The question addressed here is which of 15 crystals that contain boron has a band gap of 2.876 eV, within 0.200 eV. The band gap is calculated with r2SCAN in VASP, one candidate at a time.

Values of the mean nearest-neighbour distance, known from earlier calculations, are tabulated below for all candidates.

```
candidate,structure,mean nearest-neighbour distance (Å)
Ag4BC3,P-6m2,2.025
ScBAs2,P3m1,2.224
Y6ScBN8,P2/m,2.282
GaB2Sb2As,Imm2,2.215
LaNi3B2,P6/mmm,2.273
GaIn2B3Sb6,P3m1,2.437
AlB2PN2,I-4m2,1.774
AlIn2BSb2As2,Amm2,2.430
Al3GaB2N6,P3m1,1.725
BaTiB2O6,R-3,1.574
B2AsP,Pm,1.990
B5Sb3As8,Pm,2.105
AlB3N4,P6_3mc,1.619
NiPdB,P4/mbm,2.117
AlInB2N4,Cm,1.613
```

Within crystals that contain boron, earlier results show a smaller band gap mostly accompanying a larger mean nearest-neighbour distance, which guides the selection.

A first calculation for AlB2PN2 yields 1.434 eV.

This is too low, so a crystal with a smaller mean nearest-neighbour distance is taken next: BaTiB2O6, whose mean nearest-neighbour distance is 1.574 Å. It gives 2.880 eV.

The search is complete, since this crystal meets the target, 2.876 eV.